Question: at which pressure does the volume per atom of AlGa5PN5 (P3m1) reach 11.449 Å³, within 0.050 Å³? I answer it with PBEsol calculations in VASP 6.6.1. My calculations are restricted to 0, 4, 8 and 16 GPa, so the answer has to come from those runs.

At 0 GPa the first run gives 12.435 Å³.

The last result is too high, and pressure lowers the volume per atom. I therefore chose 8 GPa as the next setting. Result: 11.878 Å³.

Taking the last two points as a straight line puts the target at roughly 14.2 GPa, so I go to 16 GPa, the nearest setting. It gives 11.424 Å³.

That is inside the tolerance, and I need no further runs.